Sought: the share of Te replaced by S at which HgTe (zinc blende) has a density of 7.992 g/cm³, within 0.020 g/cm³. Calculations with LDA in GPAW. Calculations can be run at 0, 25, 50, 75 and 100 % and at no other settings.

The first run, at 0 %, gives 8.209 g/cm³. The first run used the extreme setting, and its value was too high, so only settings on one side remain. Next is 25 %, giving 8.169 g/cm³. Moving further the same way, to 75 %, gives 7.982 g/cm³. The search is complete after three runs, as this result lies within tolerance. Interpolation between runs puts exactly 7.992 g/cm³ at about 72.3 %.